For Zn3HgSe4 (Pm), we search for the biaxial strain in the (010) plane that gives a mean nearest-neighbour distance of 2.475 Å, within 0.001 Å, using MACE-MPA-0+D3(BJ) as implemented in MACE. We compute this quantity only at -1.5, -1, -0.5 and 0 %.

A first calculation at 0 % gives 2.479 Å. Because stretching a crystal usually moves its atoms apart and the present value is too high, we choose -1 % as the next setting. It gives 2.470 Å. The straight line through the two most recent points crosses the target at roughly -0.44 %. Running at -0.5 %, as close as the settings allow, gives 2.474 Å. This result lies within the tolerance, and the search ends.

The complete set of runs, in the order we ran them, is as follows.

\begin{tabular}{lr}
\hline
strain (\%) & mean nearest-neighbour distance (Å) \\
\hline
0 & 2.479 \\
-1 & 2.470 \\
-0.5 & 2.474 \\
\hline
\end{tabular}